# Finding the biaxial strain in the (001) plane that gives FeCo2Pd (I4/mmm) a chosen in-plane stress

In this search, the setting that changes is the biaxial strain in the (001) plane, and the goal is an in-plane stress of -0.239 GPa for FeCo2Pd (I4/mmm), within 0.070 GPa. All runs use CHGNet 0.3.0 in the chgnet package. The calculations can only be carried out at a fixed set of settings, namely -2.4, -1.2, +1.2 and +2.4 %.

We begin at -2.4 %, which gives -0.747 GPa.

It is known that more stretching needs more tensile stress. Because the result obtained so far is too low, the next run uses -1.2 %, and it yields -0.213 GPa. This is close enough to the target of -0.239 GPa, so the search stops after two runs.